**Biaxial strain in the (0001) plane required for a target minimum direct gap in ZrSiC2 (P3m1)**

Target: a minimum direct gap of 0.31 eV for ZrSiC2 (P3m1), to within 0.02 eV. Variable: biaxial strain in the (0001) plane. Calculations: rVV10, VASP 6.6.1. Structures: relaxed with r2SCAN prior to the calculations reported here. Calculations are available only at -1.5, -0.75, 0, +0.75 and +1.5 %.

The search begins at 0 % with a result of 0.39 eV. The result lies above the target. To find out which way the value moves, a run at -0.75 % is made, giving 0.30 eV.

This meets the target within the tolerance. No further runs were made. Interpolation between the runs puts the exact value of 0.31 eV at about -0.667 %.